Here the biaxial strain in the (001) plane is varied until the minimum direct gap of Ge2SnN4 (Imma) lies within 0.03 eV of 0.66 eV. Every run uses PBEsol and the unnamed program. We are restricted to the settings -2, -1, 0, +1 and +2 %, since runs are possible at these and at no others.

A first calculation at 0 % yields 0.72 eV. Too high so far. To learn which way the value moves, we add a run at -1 %, which yields 0.89 eV.

The direction was wrong, so +1 %, on the opposite side, comes next, giving 0.58 eV. The neighbouring settings 0 % and +1 % give results on either side of the target of 0.66 eV, and neither is within the tolerance. Of the two, 0 % comes closer, with 0.72 eV. If the result varied linearly between them, the target would be reached at about +0.4 %.